### Selecting, from crystals that contain chlorine, a crystal of given volume per atom

Which of 12 crystals that contain chlorine has a volume per atom of 21.9 Å³, within a tolerance of 0.7 Å³? To answer this, the volume per atom of individual candidates is calculated in turn with LDA in Quantum ESPRESSO.

For all candidates, the mean atomic mass is known in advance and is given below.

| candidate | mean atomic mass (u) |
|---|---|
| Cu5AgCl6 (P3m1) | 53 |
| NaAgCl2 (P4/mmm) | 50 |
| Ba4Cl5F3 (P-43m) | 65 |
| RbLiPb2Cl6 (P4/mmm) | 72 |
| CsLiPb2Cl6 (P4/mmm) | 77 |
| Na6Cr2BrClO8 (P4mm) | 27 |
| Ba2PCl (R-3m) | 85 |
| CaMgCl4 (P4/mmm) | 34 |
| ZrClF (P6_3/mmc) | 49 |
| KLiPb2Cl6 (P4/mmm) | 67 |
| Na3ClO (Pm-3m) | 24 |
| Ba2SbCl (R-3m) | 108 |

Among crystals that contain chlorine, a higher mean atomic mass has generally been found to accompany a larger volume per atom in earlier results. The selection of candidates is guided accordingly. For RbLiPb2Cl6, the first crystal considered, the volume per atom comes out as 33.2 Å³. Since the result exceeds the target, the next candidate is chosen with a lower mean atomic mass. This is CaMgCl4, with a mean atomic mass of 34 u, and its calculation yields 21.5 Å³. The deviation from the target lies within the tolerance. This crystal is accordingly the one sought, found after two runs.